Which biaxial strain in the (001) plane gives Mg3Zn4CdO8 (Pm) the density we want

Take Mg3Zn4CdO8 (Pm). Which biaxial strain in the (001) plane gives it a density of 4.64 g/cm³, to within 0.01 g/cm³? We'll find out by running PBE in VASP 6.6.1. The choices are -1.5, 0, +1.5 and +3 %. Those are the only settings we can run.

At -1.5 %, the result is 4.72 g/cm³. That's our starting point. Right now we are too high. Here is the physics: stretching a crystal usually lowers its density. That points to 0 %. The result is 4.65 g/cm³. Close enough to 4.64 g/cm³. We can stop.